### NiAs (NiAs type): pressure required for a given density of states near the Fermi level

The pressure at which the density of states near the Fermi level of NiAs (NiAs type) equals 0.46 states/eV per atom, to within 0.01 states/eV per atom, is found by calculations in FLEUR with PBEsol. The calculations are restricted to the settings 0, 5, 10 and 15 GPa.

First run: 10 GPa, result 0.50 states/eV per atom.

The value is too high, and the direction is not yet known. A second run at 15 GPa gives 0.46 states/eV per atom. The deviation from the target 0.46 states/eV per atom is within the tolerance. The search ends here.